Which of the crystals that contain rhenium meets a set formation energy

The target was a formation energy of -0.39 eV/atom, within 0.03 eV/atom, among 10 crystals that contain rhenium. Calculations used PBE+D3(BJ) in VASP, one candidate at a time. Earlier calculations had already given the mean nearest-neighbour distance for every candidate. These values are shown in the table.

```
candidate     structure  mean nearest-neighbour distance (Å)
ReW3S8            P-6m2                               2.4047
Re2TeSeS2          P3m1                               2.4872
ReMoP2Br2         P-6m2                               2.5158
VReS4             P-3m1                               2.3631
ReWSe4               Pm                               2.5251
ReMoS4            P-3m1                               2.3960
ReTeSe            P-6m2                               2.6128
Ta2ReMoTe4S4         Pm                               2.5152
Re2WSnTe8            Pm                               2.7499
NbReS4            P-6m2                               2.4245
```

The search drew on earlier results for crystals that contain rhenium, in which a larger mean nearest-neighbour distance mostly coincided with a higher formation energy.

1. Candidate 1, ReW3S8, gave a formation energy of -0.80 eV/atom.
2. The result lay below the target. The next candidate, ReWSe4, had a larger mean nearest-neighbour distance (2.5251 Å) and gave -0.38 eV/atom.

The match was found here, after two runs.